The question is which of 13 point defects in crystals that contain germanium has a defect formation energy of 4.71 eV, within 0.20 eV. I calculate the defect formation energy for one candidate at a time with PBEsol in GPAW 26.7.0.

The table below lists the maximum shift of a host atom of each candidate, taken from earlier calculations.

| candidate | crystal structure | defect | max. shift of a host atom (Å) |
|---|---|---|---|
| Nb3Ge | Pm-3n | Nb-on-Ge antisite, cell of 32 atoms | 0.03 |
| Si5Ge5Sn2 | Cm | Si-on-Sn antisite (site 2 of 2), cell of 36 atoms | 0.18 |
| TiTaSiGe | Pmm2 | Ti-on-Ta antisite, cell of 32 atoms | 0.08 |
| Si5Ge5Sn4 | Cm | Sn-on-Ge antisite (site 3 of 5), cell of 28 atoms | 0.16 |
| Ge3Pb | P-4m2 | Ge-on-Pb antisite, cell of 32 atoms | 0.18 |
| Si4GeC | P3m1 | Si vacancy (site 4 of 4), cell of 23 atoms | 0.38 |
| Ge5Sn3 | P-43m | Sn vacancy, cell of 31 atoms | 0.58 |
| Si2Ge5 | C2/m | O interstitial, cell of 29 atoms | 0.44 |
| Ge6SnC | P3m1 | Sn vacancy, cell of 31 atoms | 0.58 |
| Si5GeC6 | P3m1 | C-on-Ge antisite, cell of 48 atoms | 0.31 |
| SiGe5 | I-4m2 | Ge-on-Si antisite, cell of 30 atoms | 0.04 |
| Si3Ge3Sn2 | P3m1 | Si-on-Ge antisite (next to 4 Sn), cell of 32 atoms | 0.04 |
| Y5Ge3 | P6_3/mcm | Y interstitial, cell of 33 atoms | 0.94 |

I guide the choice by a trend seen in earlier results for point defects in crystals that contain germanium: those with a larger maximum shift of a host atom mostly have a higher defect formation energy. I start with the Sn vacancy in Ge6SnC. Its defect formation energy comes out as 3.36 eV. With the result below the target, I go to a larger maximum shift of a host atom and calculate the Y interstitial in Y5Ge3 (0.94 Å). It gives 4.58 eV. With this crystal the target is met, and I end the search after two runs.